One at a time, 9 crystals of space group Imm2 that contain bismuth are examined with MACE-MPA-0 in MACE to find a crystal whose mean nearest-neighbour distance comes to 3.3782 Å, within 0.0200 Å.

As a guide, the following table gives the mean atomic mass of each crystal, already known.

| candidate | mean atomic mass (u) |
|---|---|
| In3BiAsP | 109.89 |
| ScAlBi2O6 | 58.59 |
| Na2Bi2Te3Se | 115.71 |
| KLaBi | 129.00 |
| GeBi2Te2S2 | 115.70 |
| Ga3BiAsP | 87.34 |
| BiSb3Te4Se2 | 124.26 |
| Ga3Bi2As | 117.01 |
| Al3BiAsP | 65.97 |

In crystals of space group Imm2 that contain bismuth, as earlier calculations show, a higher mean atomic mass mostly coincides with a larger mean nearest-neighbour distance. The search takes this tendency as its guide.

Calculated first, Na2Bi2Te3Se has a mean nearest-neighbour distance of 3.0668 Å. With the value below the target, KLaBi is chosen for its higher mean atomic mass of 129.00 u. Its result is 3.3880 Å. This crystal is therefore the one sought, and the search ends here.